**Finding the biaxial strain in the (11-20) plane that gives Y2O3 (R-3c) the desired minimum direct gap**

The search described below seeks the biaxial strain in the (11-20) plane at which Y2O3 (R-3c) has a minimum direct gap of 4.392 eV, within 0.006 eV, with every run done with WC in SIESTA. Runs are available at -2.4, -1.6, -0.8 and 0 % and at no other settings, which means the setting in question can only be one of these.

At 0 %, the first value obtained is 4.508 eV. With the first run placed at an extreme setting and its result too high, the remaining choices all lay on one side of it. The search therefore continued with −0.8 %, and the result there was 4.476 eV. A straight line through the last two runs reaches the target at about −2.90 %, so the nearest available setting, −2.4 %, is taken next and gives 4.394 eV. This lies within the tolerance, so the search ends here after three runs.